We run the unnamed code with PBE at several values of the share of Al replaced by Sc until the volume per atom of Al3GaB2N6 (Cm) lies within 0.100 Å³ of 9.958 Å³. We restrict the calculations to the settings 0, 33.3, 66.7 and 100 %, since the setup admits no others.

We begin with a run at 0 %. It gives 9.144 Å³. The first run uses the outermost setting and returns a value that is too low, so every remaining candidate lies on one side of it. The next run uses 33.3 % and gives 9.716 Å³. The last step goes the right way but not far enough, so we continue to 100 %. It gives 10.815 Å³. Since the results at 33.3 % and 100 % bracket the target, we choose 66.7 %, which lies in between, and obtain 10.314 Å³. The search ends without a match. Settings 33.3 % and 66.7 % sit next to each other and their results enclose 9.958 Å³, yet both miss the tolerance. The nearer one is 33.3 % at 9.716 Å³. Interpolating linearly between them gives roughly 47 %.